At which strain along [100] under uniaxial stress does the density of Sn2Sb2Se5 (Cm) reach 5.638 g/cm³, to within 0.005 g/cm³? We answer this with r2SCAN calculations in VASP. The set of possible settings is limited to -3, -2, -1 and 0 %.

Starting at -2 %, we get 5.673 g/cm³. Our value is too high. It is known that stretching a crystal usually lowers its density. Following that, we try -1 % and obtain 5.639 g/cm³. That is within the tolerance, which ends the search after two runs.